**Solution: tuning the in-plane stress of Hf2P (P-62m) through the biaxial strain in the (0001) plane**

Question: for which biaxial strain in the (0001) plane is the in-plane stress of Hf2P (P-62m) equal to 4.236 GPa, within 0.200 GPa? I settle it with calculations at the r2SCAN level in GPAW 26.7.0. Runs are only possible at -3, -1.5, +1.5 and +3 %.

At +3 % I obtain 4.923 GPa.

+1.5 % is the next setting I try, because the value is too high and more stretching needs more tensile stress. It yields 3.833 GPa.

Since +1.5 % and +3 % are adjacent settings whose results straddle the target of 4.236 GPa, and both fall outside the tolerance, no setting succeeds. I report +1.5 % as the closest, with 3.833 GPa, and an interpolated estimate of about +2.1 %.